For Ag3Sn (Pmmn), the strain along [010] under uniaxial stress is to be found at which the density equals 10.108 g/cm³ within 0.005 g/cm³. Runs are made with TM in VASP. Runs are limited to the following settings: -1.5, -0.75, 0, +0.75 and +1.5 %.

The initial run is carried out at +1.5 % and gives 10.069 g/cm³. So far the value is too low. It is known that stretching a crystal usually lowers its density, and the search is therefore moved to +0.75 %, where 10.080 g/cm³ results. From a straight line through the two latest points, the target is expected at about -1.16 %. A run at -1.5 %, the nearest possible setting, gives 10.170 g/cm³. A linear estimate from the last two results places the target near +0.05 %. The closest setting available is 0 %, which yields 10.109 g/cm³. The target of 10.108 g/cm³ is thus reached within the tolerance, and the search ends here.